## Setting the density of TiH2 (fluorite) by varying the share of Ti replaced by Nb

The density of TiH2 (fluorite) depends on the share of Ti replaced by Nb. Runs with PBEsol in VASP 6.6.1 are used to find where it comes to 6.129 g/cm³, within 0.100 g/cm³. Runs can only be done at 0, 25, 50, 75 and 100 %. Nothing in between is available.

At 25 %, the first calculation yields 4.726 g/cm³. This is too low, and a single run does not show which way to go. A second run at 0 % gives 3.953 g/cm³.

Joining the last two results by a straight line gives about 70 % for the target. At 75 %, the nearest setting, the result is 6.177 g/cm³. The target of 6.129 g/cm³ is met within the tolerance, and the search finishes after three runs.